Among 13 films with (110) faces that contain phosphorus, one with an ionisation energy of 5.231 eV within 0.040 eV is sought. Candidates are calculated one after another using PBEsol in GPAW. Earlier calculations give the band gap of each candidate, as listed in the following table.

```
candidate       crystal structure                    film  band gap (eV)
InP(110)              zinc blende                   8.4 Å            1.3
ZnSnP2(110)                 I-42d                   7.9 Å            0.6
LiZn2CuP2(110)                  –  8 Å, Cu at the surface            0.6
MgGeP2(110)                 I-42d                   4.1 Å            1.3
In3As2P(110)               C222_1                   5.7 Å            1.2
ZnSnSbP(110)                    –   9 Å, P at the surface            0.3
Al7As5P2(110)                   –  14 Å, P at the surface            0.7
In5As3P2(110)                   –  11 Å, P at the surface            0.7
LiZn2AgP2(110)                  –  8 Å, Ag at the surface            0.4
GaP(110)              zinc blende                   9.6 Å            0.9
CdGeP2(110)                 I-42d                   6.1 Å            0.6
MgSiP2(110)                 I-42d                   4.1 Å            1.3
AlP(110)              zinc blende                   7.7 Å            1.3
```

Earlier results for films with (110) faces that contain phosphorus show that those with a larger band gap mostly have a higher ionisation energy. This trend guides the choice of candidates.

The initial calculation, for LiZn2AgP2(110), yields 4.453 eV. As the result falls short of the target, the next candidate has a larger band gap. This is In3As2P(110), at 1.2 eV, which gives 4.763 eV. A result below the target calls for a crystal with a larger band gap. The next candidate, InP(110) (1.3 eV), gives 5.238 eV. This crystal thus meets the target of 5.231 eV within the tolerance and ends the search after three runs.